In this exercise, the effective hole mass of 15 crystals that contain aluminium is calculated candidate by candidate with GLLB-SC in GPAW, until one is found at 0.286 mₑ within 0.030 mₑ. The geometries were not optimized anew: they had been relaxed beforehand with r2SCAN.

The band gap of each candidate is known from earlier calculations and is listed in the following table.

| candidate | structure | band gap (eV) |
|---|---|---|
| AlBN2 | P3m1 | 6.197 |
| GaAlSb2 | R3m | 0.645 |
| AlInP2 | I-42d | 2.904 |
| AlGa2In3P6 | Pm | 2.083 |
| InAlSb2 | P3m1 | 0.903 |
| Sc3AlN4 | C2/m | 1.653 |
| AlBN2 | Pca2_1 | 7.525 |
| AlGa3As3P | Cm | 1.716 |
| AlInB2N4 | Pm | 2.086 |
| HfAl2Ru | F-43m | 0.562 |
| Al4AsP3 | Cm | 2.574 |
| Sr2AlSbO6 | Fm-3m | 4.886 |
| Al2InN3 | Cmc2_1 | 3.818 |
| ScAlGaInAs4 | Pm | 1.214 |
| Al5GaP6 | Cm | 2.748 |

Among crystals that contain aluminium, a larger band gap has mostly gone together with a larger effective hole mass in earlier results. We use this tendency to choose among the candidates. Starting with AlBN2 (P3m1), we obtain 0.966 mₑ. Since the value is too high, the next candidate should have a smaller band gap. We choose AlGa3As3P (1.716 eV), which gives 0.190 mₑ. Joining the last two results by a straight line, we expect the target at a band gap of roughly 2.270 eV. Among the candidates left, AlInB2N4 (2.086 eV) is nearest, and its result is 0.713 mₑ. As the result is too high, we proceed to AlGa2In3P6, whose band gap of 2.083 eV is smaller. The calculation gives 0.279 mₑ. This meets the requirement, and the search is complete after four runs.